## Finding the pressure that gives Mn (Fmmm) the wanted volume per atom

We look for the pressure that gives Mn (Fmmm) a volume per atom of 10.971 Å³, within 0.050 Å³, using PBE calculations in Quantum ESPRESSO 7.5. Keep in mind that calculations are possible at 0, 5, 10, 15 and 20 GPa only.

We start at 0 GPa and obtain 11.241 Å³.

So far the result is too high, and it is known that pressure lowers the volume per atom. The search therefore continues with 5 GPa and obtains 10.957 Å³.

That is close enough to 10.971 Å³ to lie within the tolerance, so the search stops after two runs.